This entry searches 10 crystals of three elements for one whose minimum direct gap is 3.15 eV to within 0.09 eV. Candidates are calculated one after another with mBJ, using VASP. Structural relaxation was done separately, with r2SCAN, prior to the calculations reported here.

Already known for all of them, the mean atomic mass is shown in the following table.

| candidate | structure | mean atomic mass (u) |
|---|---|---|
| NaNO3 | R-3c | 17.0 |
| SiCO4 | I4_1md | 17.3 |
| Sc2Si2O7 | Fd-3m | 23.5 |
| GaAsS4 | I-4 | 45.5 |
| GaInO3 | C2/m | 46.5 |
| YScO3 | Imma | 36.4 |
| TiWO5 | C2 | 44.5 |
| MgZnO2 | R3m | 30.4 |
| Cs3TaO8 | I-42m | 59.0 |
| SrMoO4 | I4_1/a | 41.3 |

For crystals of three elements, earlier calculations indicate that where the mean atomic mass is higher, the minimum direct gap is mostly smaller. This trend steers the search. The search opens with Sc2Si2O7, for which the result is 4.98 eV. As the result is too high, the search moves to a higher mean atomic mass and takes TiWO5 (44.5 u), which comes out at 3.17 eV. The search ends with TiWO5, whose result of 3.17 eV is within the tolerance. It took two runs.